# The biaxial strain in its plane needed for a given film height of TiSe2 (single layer)

At which biaxial strain in its plane does the film height of TiSe2 (single layer) reach 3.134 Å, within 0.006 Å? Calculations with PBE in VASP 6.6.1 answer the question. Calculations are available only at -2, -1, 0, +1 and +2 %.

The search begins at 0 %, which gives 3.102 Å. This is below the target. One run does not show which way to go, so a second run is made at -1 %. It gives 3.135 Å.

With 3.135 Å at -1 %, the target is met. The search needed two runs. An interpolation between runs places exactly 3.134 Å at about -0.97 %.